## The band gap of YScAlN3 (C2/m) as a function of pressure, with a search for a target value

Using PBEsol in CP2K, I searched for the pressure that gives YScAlN3 (C2/m) a band gap of 0.185 eV, within 0.004 eV. All structures come from an earlier relaxation with PBE. Runs were possible only at 0, 1.5, 3 and 6 GPa, so the answer is limited to these settings.

My first run is at 3 GPa and yields 0.225 eV. This is above the target, and one run does not show which way to move. A second run at 1.5 GPa gives 0.246 eV. The last two runs, joined by a straight line, point to about 5.9 GPa. I take 6 GPa as the nearest setting and obtain 0.183 eV. It meets the target of 0.185 eV within the tolerance, so I made no further runs.